Search over strain along [010] under uniaxial stress for a target minimum optical phonon frequency in VPt (Pmma)

This search fixes the strain along [010] under uniaxial stress for which VPt (Pmma) reaches a minimum optical phonon frequency of 86.1 cm⁻¹, give or take 0.8 cm⁻¹. Calculations: r2SCAN, VASP. The setup allows runs at -1.6, -0.8, 0, +0.8 and +1.6 % and at no other settings.

The run at −1.6 % gives 88.5 cm⁻¹. Since the first run already uses an extreme setting and its value is too high, the search can only move one way. 0 % is next and gives 82.0 cm⁻¹. We fit a straight line to the last two runs, which hits the target near −1.01 %. The run at −0.8 %, closest to that, gives 85.6 cm⁻¹. This meets the target of 86.1 cm⁻¹, so no further runs are needed.